For AuPdBi8 (C222), the biaxial strain in the (100) plane is varied until the calculated volume per atom equals 29.15 Å³ within 0.06 Å³. All runs use r2SCAN in VASP 6.6.1. Only the following settings can be evaluated: -3, -2, -1 and 0 %.

An initial run is made at 0 % and gives 29.27 Å³. The value so far is too high. Since stretching a crystal usually gives it more volume, the next run uses −2 %, which gives 28.72 Å³. Since the target is bracketed by the runs at −2 % and 0 %, an intermediate setting of −1 % is chosen. The result is 28.98 Å³. The search ends without a setting that satisfies the tolerance. Between the adjacent settings −1 % and 0 % the result crosses 29.15 Å³, but neither value is close enough. Of the two, 0 % comes closest with 29.27 Å³. Interpolating linearly, the target would be reached at about −0.4 %.

All runs discussed in the preceding text are summarized in the table below, in order of execution.

| strain (%) | volume per atom (Å³) |
|---|---|
| 0 | 29.27 |
| −2 | 28.72 |
| −1 | 28.98 |